## Screening of films that contain gallium for a given band gap

This report covers a search among 12 films that contain gallium for a band gap of 1.088 eV within 0.100 eV. Each candidate is calculated separately with LDA in GPAW.

The mean nearest-neighbour distance of each candidate is known from earlier calculations and is listed below.

```
candidate	crystal structure	film	mean nearest-neighbour distance (Å)
GaAs(10-10)	wurtzite	6.9 Å	2.40
YTi2Ga4(101)	I4/mmm	4.2 Å	2.59
Ga3Ru(100)	P4_2/mnm	6.4 Å	2.41
GaAlP2(100)	Pmn2_1	7.7 Å	2.32
Ga3AlAs4(010)	Cm	5.9 Å	2.42
Ga3Sb2As(100)	I-4m2	4.2 Å	2.49
Al2GaAsP2(11-20)	P3m1	3.9 Å	2.30
Ga2S3(100)	Imm2	5.4 Å	2.20
AgGaS2(110)	I-42d	7.9 Å	2.29
RbGaF4(100)	I-4m2	11.1 Å	1.97
Ga2O3(0001)	R-3c	9.0 Å	1.89
GaInSbAs(11-20)	R3m	8.5 Å	2.54
```

Earlier results for films that contain gallium show that those with a larger mean nearest-neighbour distance mostly have a smaller band gap. This guides the choice of candidates.

First candidate: RbGaF4(100). Calculated band gap: 4.875 eV.

The result is too high. YTi2Ga4(101), with a larger mean nearest-neighbour distance (2.59 Å), follows and gives 0.000 eV.

Fitting a straight line to the last two results gives a mean nearest-neighbour distance near 2.45 Å. Ga3AlAs4(010), with 2.42 Å, is closest among those left and returns 0.800 eV.

Since the result is below target, GaAs(10-10) is chosen for its smaller mean nearest-neighbour distance of 2.40 Å. It gives 1.054 eV.

GaAs(10-10) meets the target with 1.054 eV, after four runs.